At what pressure does the volume per atom of Y2PF3 (Cmmm) reach 21.5 Å³, within 0.1 Å³? We answer this with PBEsol calculations in VASP. Only 0, 2, 4 and 6 GPa can be used as settings for the runs.

A first calculation at 0 GPa yields 23.4 Å³.

At this stage the value is too high. Given that pressure lowers the volume per atom, the next setting is 2 GPa, at 22.7 Å³.

A straight line through the last two runs reaches the target at about 5.4 GPa. The nearest available setting is 6 GPa, which gives 21.5 Å³.

Close enough to 21.5 Å³, so the search is complete.